Calculations with LDA in SIESTA 5.4.2 are used to find out at which biaxial strain in the (001) plane the in-plane stress of ScInN2 (C2/m) equals 2.146 GPa, within 0.400 GPa. Only the following settings are available for runs: -1, -0.5, +0.5 and +1 %.

A first calculation at +1 % yields 3.693 GPa. Here more stretching needs more tensile stress. With the value so far too high, that places the next run at −0.5 %, and the result there is −2.004 GPa. From a straight line through the last two points we estimate +0.59 %. The closest setting available is +0.5 %, giving 1.900 GPa. That is within the tolerance, and the search is complete.